Looking through crystals that contain tellurium for a target band gap

The goal here is to find, among 12 crystals that contain tellurium, a crystal with a band gap of 3.31 eV, within 0.10 eV. Each candidate is calculated separately with HSE06@PBE in GPAW 26.7.0. Note the two steps: the structures were relaxed with PBEsol, and the properties were calculated afterwards with a different method.

We already have the mean atomic mass for all candidates, as listed below.

```
candidate	structure	mean atomic mass (u)
Mg6TeSeO12	R-3	27
Mg4CdTe5	R3m	85
CaTe	zinc blende	84
Sn4TeSe2S5	Cm	77
LaInTeSe	R3m	115
NaSbTeSe	R3m	88
Zn6TeS5	P3m1	57
KTeCN	Pbcm	48
Zn3CdTe2Se2	Pm	90
Cd4Te3Se	P-43m	114
BeCd3Te4	P-43m	107
Sr2CdTeO6	C2/m	51
```

Earlier results for crystals that contain tellurium show that those with a higher mean atomic mass mostly have a smaller band gap. We use this to guide the choice of the next candidate.

The first candidate is Zn6TeS5, with a band gap of 1.03 eV.

Since the result is below the target, we look for a lower mean atomic mass. Mg6TeSeO12, at 27 u, gives 4.49 eV.

That is too high. Moving to a higher mean atomic mass, we take Sr2CdTeO6, whose mean atomic mass is 51 u. Its result is 3.36 eV.

This result meets the tolerance, so this crystal is the one we wanted.